## Screening crystals that contain sulfur for a crystal with a given transverse speed of sound

Suppose we need a crystal with a transverse speed of sound of 2.41 km/s, within 0.05 km/s, from a set of 9 crystals that contain sulfur. Calculations with PET-OMAD-S in UPET are done for one candidate after another.

The following table gives the known mean atomic mass for every candidate.

| candidate | mean atomic mass (u) |
|---|---|
| Hg5Se2S3 (I-4m2) | 126 |
| ZnBeS2 (P-4m2) | 35 |
| BeCdSeS (P3m1) | 58 |
| Zn3BeSeS3 (P3m1) | 48 |
| K5PS4Cl2 (Amm2) | 35 |
| Sc2CS (P3m1) | 33 |
| ZnCu2PbS4 (I-42m) | 66 |
| LiAgS (Pnma) | 49 |
| CuAsS2 (P3m1) | 51 |

Earlier results help here. Among crystals that contain sulfur, those whose mean atomic mass is higher mostly have a transverse speed of sound that is lower, and this guides the choice.

For Hg5Se2S3, the first candidate, the result is 1.32 km/s. The result is too low. Following the rule of thumb, we pick BeCdSeS, which has a lower mean atomic mass of 58 u, and obtain 2.34 km/s. A straight line through the last two results puts the target at a mean atomic mass of about 53 u. Of the remaining candidates, CuAsS2 comes nearest with 51 u, and it gives 2.39 km/s. It matches the target of 2.41 km/s, and the search stops with this crystal.